Calculations with r2SCAN in the unnamed plane-wave code are made one candidate at a time, to find which of 12 crystals that contain cobalt has a density of 8.5 g/cm³, within 0.2 g/cm³.

Already on hand for all candidates is the mean atomic mass, given below.

| candidate | structure | mean atomic mass (u) |
|---|---|---|
| CrCo2Si | Heusler | 49 |
| TiAlCo2 | P4/mmm | 48 |
| CoNiSi2 | Pmc2_1 | 43 |
| Hf2CoCu | P4/mmm | 120 |
| Al3CoNiCu | Amm2 | 44 |
| NbCo6W | P-6m2 | 79 |
| CoNiSi4 | Imma | 38 |
| Y2Ga8Co | P4/mmm | 72 |
| NbGaCo2 | P4/mmm | 70 |
| Co2PdSi6 | P-3m1 | 44 |
| NbCoRu | Imma | 84 |
| CdCo6Cu2Si3 | Cmmm | 56 |

A useful pattern holds for crystals that contain cobalt in earlier results: a higher mean atomic mass mostly comes with a higher density.

The first candidate is Hf2CoCu, and its density comes out as 12.5 g/cm³. Since the value is above the target, NbCo6W follows, its mean atomic mass of 79 u being lower. It returns 11.5 g/cm³. Above the target, then. Next in line is CrCo2Si, chosen for its lower mean atomic mass of 49 u, and it gives 7.5 g/cm³. By a linear estimate from the last two results, the target lies near a mean atomic mass of 56 u. The closest remaining candidate is CdCo6Cu2Si3, at 56 u, which yields 8.4 g/cm³. That matches the target of 8.5 g/cm³, so this crystal is the one sought.